Among 15 crystals that contain tantalum, a crystal with a Debye temperature of 342.28 K, within 10.00 K, was sought by calculating the Debye temperature of one candidate after another with PET-OMat-S in UPET. Values of the mean nearest-neighbour distance from earlier calculations are available for all candidates and are given in the table.

```json
[
  {"candidate": "Ta2MoC3", "structure": "C2/m", "mean nearest-neighbour distance (Å)": 2.210},
  {"candidate": "Li2TaNbO6", "structure": "R-3", "mean nearest-neighbour distance (Å)": 1.998},
  {"candidate": "TiTaAg2", "structure": "P2/m", "mean nearest-neighbour distance (Å)": 2.845},
  {"candidate": "Ta2NbWO8", "structure": "C2/m", "mean nearest-neighbour distance (Å)": 2.036},
  {"candidate": "MgTa2O6", "structure": "Cmmm", "mean nearest-neighbour distance (Å)": 1.965},
  {"candidate": "Ta4WCN4", "structure": "P3m1", "mean nearest-neighbour distance (Å)": 2.211},
  {"candidate": "Zr2TaNbC2N2", "structure": "Pc", "mean nearest-neighbour distance (Å)": 2.232},
  {"candidate": "TaNbMoP3", "structure": "Amm2", "mean nearest-neighbour distance (Å)": 2.510},
  {"candidate": "Ta3Co2NiSi3", "structure": "P3m1", "mean nearest-neighbour distance (Å)": 2.396},
  {"candidate": "Ti2TaC2N", "structure": "P-3m1", "mean nearest-neighbour distance (Å)": 2.168},
  {"candidate": "TaW3Mo", "structure": "Fmm2", "mean nearest-neighbour distance (Å)": 2.745},
  {"candidate": "Ta2NbC3", "structure": "C2/m", "mean nearest-neighbour distance (Å)": 2.225},
  {"candidate": "Ta2Nb3V2C7", "structure": "R3m", "mean nearest-neighbour distance (Å)": 2.183},
  {"candidate": "TaRu6W", "structure": "P4/mmm", "mean nearest-neighbour distance (Å)": 2.719},
  {"candidate": "TiTaCrN3", "structure": "P-3m1", "mean nearest-neighbour distance (Å)": 2.108}
]
```

In earlier results for crystals that contain tantalum, the Debye temperature mostly falls as the mean nearest-neighbour distance rises, and this relation guided which candidate came next.

Starting with TaRu6W, the calculation gives a Debye temperature of 425.78 K.

Too high a value calls for a larger mean nearest-neighbour distance, so TiTaAg2, with 2.845 Å, follows and gives 232.83 K.

A linear estimate from the two latest results places the target near a mean nearest-neighbour distance of 2.774 Å. The nearest remaining crystal is TaW3Mo (2.745 Å), which yields 338.39 K.

Its result meets the target of 342.28 K within the tolerance, which identifies it as the crystal sought.